## Finding the share of P replaced by As that gives Al2Ga2P3N (Cm) a chosen band gap

I tried to determine the share of P replaced by As at which Al2Ga2P3N (Cm) reaches a band gap of 0.94 eV, allowing a deviation of 0.02 eV. All runs were done with PBE in VASP 6.6.1. The settings available to me were 0, 33.3, 66.7, 83.3 and 100 %, and no others.

I began with a run at 66.7 %, which gave 0.44 eV. Since the result was too low and a single run did not show the direction, I ran a second calculation at 33.3 %, which gave 0.95 eV. The result is within the tolerance, which ended the search after two runs.